The study seeks the pressure at which Hf2SnO6 (P-3m1) has a minimum direct gap of 3.15 eV, within 0.01 eV. We run PBEsol in VASP to find it. Runs are available at 0, 2.5, 5, 7.5 and 10 GPa and at no other setting.

We start at 0 GPa and obtain 3.07 eV. Because the first run sits at an extreme setting and falls short of the target, every remaining candidate lies on one side of it. The next run uses 2.5 GPa and yields 3.11 eV.

From the last two runs, a linear estimate puts the target at about 5.0 GPa. The run at 5 GPa, the nearest available setting, returns 3.15 eV. That meets the target of 3.15 eV within the tolerance, and the search stops after three runs.